**WMoSi3Ge (Cm): adjusting strain along [100] under uniaxial stress to obtain a required volume per atom**

The volume per atom of WMoSi3Ge (Cm) is to be brought to 14.17 Å³, within 0.02 Å³, by adjusting the strain along [100] under uniaxial stress. All runs use PET-OMat-S in UPET. Calculations are available only at the following settings: 0, +1.5, +3 and +4.5 %.

Starting at +3 %, the value obtained is 14.30 Å³. At this stage the result is too high. It is known that stretching a crystal usually gives it more volume. The search therefore moves to 0 %, where the value is 14.04 Å³.

From the last two runs, a linear estimate puts the target at approximately +1.5 %. The nearest setting that can be used is +1.5 %, which gives 14.17 Å³. The target is thereby reached within the tolerance, which ends the search after a total of three runs.